## Tuning the band gap of HfSn3Se6S2 (single layer) by biaxial strain in its plane

Goal: the biaxial strain in its plane at which the band gap of HfSn3Se6S2 (single layer) reaches 1.66 eV, within 0.01 eV. Calculations use PBE0@PBE in GPAW. Relaxation of the structures preceded these runs and used PBEsol. The choice is limited to -1.5, -0.75, 0, +0.75 and +1.5 %. Runs at other settings are not possible.

At 0 %, the first calculation gives 1.63 eV. This is too low. One run does not show which way to go, so a second run is made at +1.5 %. It gives 1.69 eV. A straight line through the last two runs reaches the target at about +0.75 %. The nearest available setting is +0.75 %. It gives 1.66 eV. This lies within the tolerance. The search ends.

All runs are listed below in the order they were made.

```
strain (%)  band gap (eV)
0                    1.63
1.5                  1.69
0.75                 1.66
```